# Worked example: choosing from point defects in crystals that contain antimony by defect formation energy

The task is to find, among 8 point defects in crystals that contain antimony, a crystal whose defect formation energy is 1.67 eV within 0.08 eV. Each candidate is calculated in turn with r2SCAN, using VASP. The table below gives the maximum shift of a host atom of each candidate, taken from earlier calculations.

```
candidate   crystal structure                                                   defect  max. shift of a host atom (Å)
BiSb3Te3S3                  –  S-on-Te antisite (site 1 of 3), sheet, cell of 20 atoms                           0.11
Ti3Sb                   Pm-3n                      Ti-on-Sb antisite, cell of 32 atoms                           0.09
Al2InSb3                   Cm        Al-on-In antisite (site 2 of 2), cell of 24 atoms                           0.12
In3SbP2                  C222         In-on-P antisite (site 3 of 3), cell of 24 atoms                           0.28
InBSbP                    R3m                              P vacancy, cell of 27 atoms                           0.44
LuScNi2Sb2                R3m                      Sc-on-Lu antisite, cell of 24 atoms                           0.04
GaInSb2                   R3m                        Li interstitial, cell of 29 atoms                           0.14
In4SbP3                 P-43m                             In vacancy, cell of 31 atoms                           2.29
```

In earlier results for point defects in crystals that contain antimony, those with a larger maximum shift of a host atom have mostly had a higher defect formation energy, so we choose candidates with this in mind.

1. We begin with the Ti-on-Sb antisite in Ti3Sb, and its defect formation energy is found to be -0.05 eV.
2. Since the value is too low, we choose the P vacancy in InBSbP, with a larger maximum shift of a host atom of 0.44 Å, and obtain 1.91 eV.
3. From a linear estimate, a maximum shift of a host atom of about 0.40 Å should hit the target. Of the remaining crystals, the In-on-P antisite in In3SbP2 is closest at 0.28 Å, and its result is 1.68 eV.

This is the crystal we were looking for, so the search ends here.